For Al5GaAs5P (P3m1), the biaxial strain in the (0001) plane is sought at which the volume per atom comes to 18.26 Å³ (within 0.02 Å³). The runs use PBE in VASP. Only the settings -2.25, -1.5, -0.75 and 0 % are available for runs.

At 0 % the first run gives 18.43 Å³. So far the value is too high, and stretching a crystal usually gives it more volume. Hence the next run uses -1.5 %. Result: 18.09 Å³.

A linear estimate from the last two runs gives about -0.75 %. The next run uses the nearest setting, -0.75 %, and gives 18.25 Å³. This matches the target of 18.26 Å³ within the tolerance, so the search ends after three runs.